## Searching crystals that contain nitrogen for a chosen refractive index

The task is to pick from 14 crystals that contain nitrogen the one whose refractive index is 2.17, to within 0.03. Each candidate in turn is calculated with PBEsol, using VASP. The table below shows the minimum direct gap of each candidate, as found in earlier calculations.

| candidate | minimum direct gap (eV) |
|---|---|
| AlGa2BN4 (P-42m) | 2.90 |
| Al2B2PN3 (Pm) | 1.53 |
| Ba2H3NO6 (P-62m) | 2.56 |
| Ge3N4 (I-43d) | 1.92 |
| Y2AlInN4 (P2/m) | 1.50 |
| Ge2SiN4 (spinel) | 1.65 |
| Al3In2B3N8 (Pm) | 1.88 |
| MgCd2C3N6 (C2/m) | 2.57 |
| Ge2SiN4 (R3m) | 1.90 |
| Li4IN (R-3m) | 1.91 |
| NaNO2 (Imm2) | 2.58 |
| YScAl2N4 (P-42m) | 1.71 |
| SiBPN4 (R3) | 4.53 |
| AlB3N4 (P-43m) | 3.43 |

Among crystals that contain nitrogen, those with a larger minimum direct gap mostly have a lower refractive index, according to earlier results. The search follows this. The first calculation, for AlGa2BN4, gives a refractive index of 2.35. That is too high. So we take a crystal with a larger minimum direct gap: AlB3N4, at 3.43 eV. It gives 2.17. The target was 2.17, and this crystal meets it. We stop after two runs.